# Finding the biaxial strain in the (010) plane that gives Cd3Te2Se (Imm2) the density we want

Here we're looking for the biaxial strain in the (010) plane that gives Cd3Te2Se (Imm2) a density of 5.81 g/cm³, within 0.01 g/cm³. The calculations are done with bond-order in LAMMPS 22 Jul 2025. The runs are limited to -1.5, -0.75, 0, +0.75 and +1.5 %, with nothing in between.

We start at 0 % and get 5.86 g/cm³. The value so far is too high, and we know that stretching a crystal usually lowers its density. That points us to +0.75 %, which gives 5.81 g/cm³. That lands inside the tolerance around the target of 5.81 g/cm³, so we stop.